Calculations with r2SCAN in VASP 6.6.1 are made, candidate by candidate, to find which of 12 crystals of space group C2/m reaches a density of 7.249 g/cm³ within 0.400 g/cm³.

For every candidate, the mean atomic mass is available in advance, as listed here.

```json
[
  {"candidate": "Nb3Mo4", "mean atomic mass (u)": 94.6},
  {"candidate": "Mg6CdHgF16", "mean atomic mass (u)": 31.8},
  {"candidate": "ZrMo5N6", "mean atomic mass (u)": 54.6},
  {"candidate": "Al3InO6", "mean atomic mass (u)": 29.2},
  {"candidate": "Cd5PbTe6", "mean atomic mass (u)": 127.9},
  {"candidate": "Ta3NbN4", "mean atomic mass (u)": 86.5},
  {"candidate": "In4SiO8", "mean atomic mass (u)": 47.3},
  {"candidate": "TaGa6W", "mean atomic mass (u)": 97.9},
  {"candidate": "Zr3MoC4", "mean atomic mass (u)": 52.2},
  {"candidate": "Ta4NbMo", "mean atomic mass (u)": 152.1},
  {"candidate": "Al6Cu2Rh", "mean atomic mass (u)": 43.5},
  {"candidate": "Ca6Si2SO", "mean atomic mass (u)": 34.5}
]
```

Earlier results for crystals of space group C2/m show that those with a higher mean atomic mass mostly have a higher density. For crystals of space group C2/m, this is used to guide the choice. A value of 10.626 g/cm³ is calculated for the first candidate, TaGa6W. With the result too high, ZrMo5N6 is calculated next, as its mean atomic mass of 54.6 u is lower. The value obtained is 8.736 g/cm³. As the last value lies above the target, Ca6Si2SO, with a lower mean atomic mass of 34.5 u, follows. It yields 2.345 g/cm³. From a straight line through the two most recent points, a mean atomic mass of about 49.9 u is expected to meet the target. Among those left, Zr3MoC4 (52.2 u) is nearest, and its result is 7.077 g/cm³. The target of 7.249 g/cm³ is met, so this is the crystal that was looked for.